Which of 14 crystals that contain indium has a volume per atom of 12.4 Å³, within 0.6 Å³? To answer this, candidates are calculated one after another with SevenNet-0 in SevenNet 0.13.0. The candidates and their known mean atomic masses are listed in the table.

```json
[
  {"candidate": "AlIn3As2P2 (Cm)", "mean atomic mass (u)": 72.9},
  {"candidate": "SrZrIn3Sn3 (P4mm)", "mean atomic mass (u)": 109.9},
  {"candidate": "GaIn2P3 (I-4m2)", "mean atomic mass (u)": 65.4},
  {"candidate": "Ga3InSb4 (Pm-3m)", "mean atomic mass (u)": 101.4},
  {"candidate": "In2Pd (R3m)", "mean atomic mass (u)": 112.0},
  {"candidate": "Ga3InAs4 (Amm2)", "mean atomic mass (u)": 78.0},
  {"candidate": "VInO4 (P-42_1m)", "mean atomic mass (u)": 38.3},
  {"candidate": "AlGaIn2P4 (Cm)", "mean atomic mass (u)": 56.3},
  {"candidate": "In4Co3Ni3AgPd (Pm)", "mean atomic mass (u)": 85.5},
  {"candidate": "CuInS2 (I-42d)", "mean atomic mass (u)": 60.6},
  {"candidate": "ScGaInAs3 (P3m1)", "mean atomic mass (u)": 75.7},
  {"candidate": "In3TlSb4 (P3m1)", "mean atomic mass (u)": 129.5},
  {"candidate": "Y2Sc2AlInN6 (C2)", "mean atomic mass (u)": 41.1},
  {"candidate": "GaIn2BiS6 (R3)", "mean atomic mass (u)": 70.1}
]
```

The choice was guided by earlier results for crystals that contain indium, among which those with a higher mean atomic mass mostly also have a larger volume per atom.

Starting with SrZrIn3Sn3, the calculated volume per atom is 26.5 Å³.

This is too high, so a crystal with a lower mean atomic mass is next: AlGaIn2P4, whose mean atomic mass is 56.3 u. It gives 23.6 Å³.

The result is above the target, so we choose a crystal with a lower mean atomic mass, namely VInO4 (38.3 u). It gives 11.9 Å³.

This crystal is therefore the one the search was looking for.